Searching crystals of space group P-3m1 that contain fluorine for a target bulk modulus

This part of the data set looks for a crystal among 12 crystals of space group P-3m1 that contain fluorine whose bulk modulus is 30.2 GPa, to within 4.0 GPa. Candidates are calculated one after the other with PET-MAD-S 1.6 in UPET.

Values of the volume per atom for all candidates, taken from earlier calculations, appear in the following table.

| candidate | volume per atom (Å³) |
|---|---|
| K9Te3H2F | 29.5 |
| K3Mg2CdF9 | 13.8 |
| Rb4TiPtF12 | 16.1 |
| Ba2CaF6 | 17.7 |
| Ca2PbF6 | 14.8 |
| BaCa2F6 | 15.6 |
| CsRbZrF6 | 18.4 |
| Rb4VGaF12 | 16.4 |
| Rb4NbGaF12 | 17.1 |
| Al2GaF9 | 12.2 |
| Al2InF9 | 13.5 |
| Ca2MgF6 | 12.3 |

The choice of candidates followed a trend seen in earlier results for crystals of space group P-3m1 that contain fluorine, where a larger volume per atom mostly comes with a lower bulk modulus.

1. The search begins with K9Te3H2F, and the calculation gives 19.0 GPa.
2. Since the value lies below the target, the search moves to a smaller volume per atom and takes CsRbZrF6 (18.4 Å³), which yields 27.7 GPa.

This crystal is therefore the one the search was looking for, found after two runs.